At what strain along [001] under uniaxial stress does the band gap of AlInSbP (Pmm2) reach 0.89 eV, to within 0.01 eV? We answer this with calculations using HSE06@PBE in GPAW. We did not relax the structures with the same method: that step had already been done with PBEsol. The choice is restricted to -1.2, 0, +1.2 and +2.4 %, since these are the only settings at which a run can be made.

The search opens with a run at +1.2 %, which gives 0.82 eV.
Too low, then. One point says nothing about direction, so we add a run at −1.2 % and obtain 0.90 eV.
The search is finished, since this value is close enough to 0.89 eV. It took two runs.